The aim is the pressure at which TiNb3N4 (R-3m) has a lattice parameter c of 30.459 Å (tolerance 0.009 Å). Runs were done with r2SCAN+rVV10 in VASP. There are no runs outside 0, 1.5, 3 and 6 GPa, so intermediate settings cannot be checked.

The initial calculation at 6 GPa gives 30.333 Å.
The last value is too low, and pressure usually shortens the lattice parameters. The next setting is therefore 1.5 GPa, with a result of 30.462 Å.
The target was 30.459 Å, and this result is within the tolerance, which ends the search.